The task is to find, among 11 crystals of space group Pm, a crystal whose maximum zone-centre phonon frequency without LO shift is 184 cm⁻¹, to within 20 cm⁻¹. Each candidate is calculated in turn with PET-OMAD-S in UPET.

The mean atomic mass is already known for every candidate and is listed in the table below.

| candidate | mean atomic mass (u) |
|---|---|
| Ga2In4AsP5 | 69 |
| AlGa4In3As8 | 78 |
| Al3GaSb4 | 80 |
| Cd3Pt3Sn2 | 145 |
| Hf4Ti2C3N3 | 74 |
| WSiGe | 95 |
| Si9GeC2 | 29 |
| AlGaIn6N8 | 56 |
| BeCd2HgS4 | 70 |
| Cu3Ag3Sn2 | 94 |
| AlGa7As5P3 | 61 |

In earlier results for crystals of space group Pm, the mean atomic mass and the maximum zone-centre phonon frequency without LO shift have mostly moved in opposite directions, so that a higher mean atomic mass usually means a lower maximum zone-centre phonon frequency without LO shift. We follow this pattern when choosing the next candidate.

1. The first candidate is AlGa4In3As8, with a maximum zone-centre phonon frequency without LO shift of 354 cm⁻¹.
2. This is too high, so a crystal with a higher mean atomic mass comes next: WSiGe, with 95 u. It gives 382 cm⁻¹.
3. The result for WSiGe moved away from the target, against the rule of thumb. So the mean atomic mass is not all that counts. The search continues. Next, with a higher mean atomic mass: Cd3Pt3Sn2 (145 u), giving 188 cm⁻¹.

With 188 cm⁻¹, Cd3Pt3Sn2 reaches the target of 184 cm⁻¹, after three runs in all.